# Screening of crystals of space group R-3m that contain palladium for a set transverse speed of sound

This search looks among 11 crystals of space group R-3m that contain palladium for a transverse speed of sound of 2.729 km/s, within 0.030 km/s, calculating one candidate at a time with EAM in LAMMPS 22 Jul 2025.

Earlier calculations give the mean nearest-neighbour distance for each candidate, as listed below.

| candidate | mean nearest-neighbour distance (Å) |
|---|---|
| Co2Ni4Pd | 2.498 |
| Fe4Pd | 2.470 |
| Ni2PdPt | 2.601 |
| FePd4 | 2.673 |
| Fe4Pd3 | 2.590 |
| CoNi3Pd4 | 2.638 |
| Co4Ag3Pd | 2.696 |
| Co4AgPd3 | 2.658 |
| Pd5Pt3 | 2.741 |
| FePd | 2.648 |
| PdPt3 | 2.755 |

The choice is guided by earlier results for crystals of space group R-3m that contain palladium: those with a larger mean nearest-neighbour distance mostly have a lower transverse speed of sound. First, Fe4Pd3 is calculated, giving 2.260 km/s. Fe4Pd follows, as its mean nearest-neighbour distance of 2.470 Å is smaller and the last result was too low. The result is 2.813 km/s. Using a straight line through the last two results, the target mean nearest-neighbour distance is about 2.488 Å. Among the remaining candidates Co2Ni4Pd is closest, at 2.498 Å, and yields 2.708 km/s. This is within the tolerance of the target, so this crystal is the one sought.